At which biaxial strain in the (001) plane does the refractive index of AuBr (P4_2/ncm) reach 2.576, within 0.005? Calculations with PBE+D3(BJ) in VASP answer this. Runs are possible only at -1.6, -0.8, 0, +0.8 and +1.6 %.

We begin at +0.8 % and get 2.489.

The result is too low. To find which way to go, the next run is at 0 %. It gives 2.514.

A linear estimate from the last two runs gives about -1.98 %. The closest setting we can use is -1.6 %. The result is 2.574.

That is close enough. The search took three runs.

The runs are collected in the following table, in the order they were made.

| strain (%) | long-wavelength refractive index |
|---|---|
| 0.8 | 2.489 |
| 0 | 2.514 |
| -1.6 | 2.574 |